Selection of a crystal from crystals that contain barium by its formation energy

Among 14 crystals that contain barium, we look for a formation energy of -0.97 eV/atom, within 0.10 eV/atom, by computing one candidate at a time with HSE06 in the unnamed plane-wave code. We list the mean nearest-neighbour distance of all candidates, taken from earlier calculations, in the table below.

| candidate | structure | mean nearest-neighbour distance (Å) |
|---|---|---|
| Ba2ScTaO6 | Fm-3m | 2.1886 |
| Ba6AlGaO10 | I-42m | 2.1982 |
| BaMgF4 | Cmc2_1 | 2.0846 |
| Ba2TaAsO6 | Fm-3m | 2.1917 |
| BaSrCu2Ge6 | Amm2 | 2.6850 |
| Ba2TlRuO6 | Fm-3m | 2.1677 |
| Ba2SrCaCu4Bi4 | C2/m | 2.9585 |
| BaAgSeF | P4/nmm | 2.7140 |
| Ba2ZrTaO6 | Fm-3m | 2.2104 |
| Ba4SrO5 | I4/m | 2.6607 |
| Ba3HfTi2O9 | P-3m1 | 2.1559 |
| Ba2YTaO6 | C2/m | 2.1741 |
| Ba2ZrHfO6 | P4/mmm | 2.2627 |
| Ba2ZrSnO6 | Fm-3m | 2.2428 |

We select candidates using earlier results for crystals that contain barium, in which a larger mean nearest-neighbour distance mostly accompanies a higher formation energy. The first candidate is Ba2ScTaO6, whose formation energy comes out at -3.32 eV/atom. This is too low, so we turn to a crystal with a larger mean nearest-neighbour distance: Ba2SrCaCu4Bi4, with a mean nearest-neighbour distance of 2.9585 Å, gives -0.69 eV/atom. Since the result is too high, the next candidate has a smaller mean nearest-neighbour distance. BaAgSeF (2.7140 Å) gives -2.21 eV/atom. After three runs, we close the search without a suitable crystal. To meet the target of -0.97 eV/atom, the crystal needs a mean nearest-neighbour distance between 2.7140 Å and 2.9585 Å according to the data and the search rule. No remaining candidate falls in this interval, and Ba2SrCaCu4Bi4 comes closest at -0.69 eV/atom.